The task is to find, among 10 crystals that contain tellurium, one with a band gap of 3.76 eV (within 0.10 eV). Candidates are calculated one by one using revPBE in ABINIT. The structures come from an earlier relaxation with PBEsol. The candidates and their known mean atomic mass are as follows.

\begin{tabular}{lr}
\hline
candidate & mean atomic mass (u) \\
\hline
TiSnTe4 (Imma) & 112.83 \\
TiGeTe4O12 (P-1) & 45.72 \\
Li2GePbTe4 (I-4) & 100.51 \\
GeTe2O6 (P2\_1/c) & 47.09 \\
GeBi2Te2Se2 (R3m) & 129.10 \\
MgHg4Te5 (I-4m2) & 146.47 \\
Cd3HgTe3S (R3m) & 119.08 \\
Cd3HgTeSe2S (Cm) & 106.93 \\
Cd3HgTe2SeS (Cm) & 113.01 \\
GeSb2Te2Se2 (R3m) & 104.18 \\
\hline
\end{tabular}

In earlier results for crystals that contain tellurium, the band gap was mostly smaller where the mean atomic mass was higher. This helps decide which candidate to try.

We start with TiSnTe4 and get 0.00 eV.

The last result sits below the target. Next comes GeTe2O6, with its lower mean atomic mass of 47.09 u, and it gives 3.71 eV.

This is the one. No further candidates are needed.